At which biaxial strain in the (001) plane does the volume per atom of Ti2CoSi (F-43m) reach 13.480 Å³, within 0.020 Å³? Calculations with MACE-MPA-0 in MACE 0.3.16 answer this. The available runs use -2, -1, 0, +1 and +2 %, and nothing lies in between.

The search begins at −1 %, which gives 13.416 Å³. At this point the value is too low. The next run uses +1 %, because stretching a crystal usually gives it more volume, and it gives 13.579 Å³. Drawing a straight line through the last two results, we expect the target at about −0.2 %. The closest setting we can use is 0 %, which yields 13.484 Å³. With this value inside the tolerance, no further run is needed.